In this example we had 9 crystals that contain indium and wanted to find one with a minimum direct gap of 0.70 eV, within 0.07 eV. We calculated the minimum direct gap with WC in GPAW, one candidate at a time. The structures used here came from an earlier relaxation with r2SCAN.

Before starting, we collected the known mean atomic mass of each candidate in a table.

| candidate | structure | mean atomic mass (u) |
|---|---|---|
| ScInO3 | C2/m | 41.55 |
| InAlSb2 | R3m | 96.33 |
| AlIn2N3 | Imm2 | 49.77 |
| Ga5InN6 | Cm | 45.62 |
| InAgW2O8 | P2/c | 59.86 |
| Al2InSb3 | Imm2 | 89.01 |
| GaIn5P6 | P3m1 | 69.14 |
| InCu2BTe4 | I-4 | 95.39 |
| In2H2C | I-4m2 | 48.73 |

Our choice was guided by earlier results for crystals that contain indium. In those, a higher mean atomic mass had mostly come with a smaller minimum direct gap.

1. As the first candidate we took ScInO3. The result was 2.93 eV.
2. Too high. We moved to a crystal with a higher mean atomic mass and chose InAlSb2, at 96.33 u. Its result was 0.29 eV.
3. We drew a straight line through the last two results. It reached the target at a mean atomic mass of about 87.82 u, so we took Al2InSb3, the closest remaining candidate at 89.01 u. It gave 0.69 eV.

That was close enough: Al2InSb3 gave 0.69 eV. We needed three runs to find it.